Our goal was a density of 6.64 g/cm³, within 0.01 g/cm³, for SmS (rock salt). The question was which strain along [110] under uniaxial stress gave this, and we found out by calculation with PBEsol in VASP. We could only run calculations at -2, -1, 0, +1 and +2 %, so we limited the search to these settings.

We began with a run at 0 %, which gave 6.58 g/cm³. We were too low at this stage. Since stretching a crystal usually lowers its density, we moved to -1 %, on the side that should correct this. That run gave 6.61 g/cm³. From the last two points, a straight line gave about -2.0 % for the target. The nearest available setting was -2 %. It gave 6.65 g/cm³. This was close enough. The setting -2 % gave 6.65 g/cm³, and the search was finished after three runs.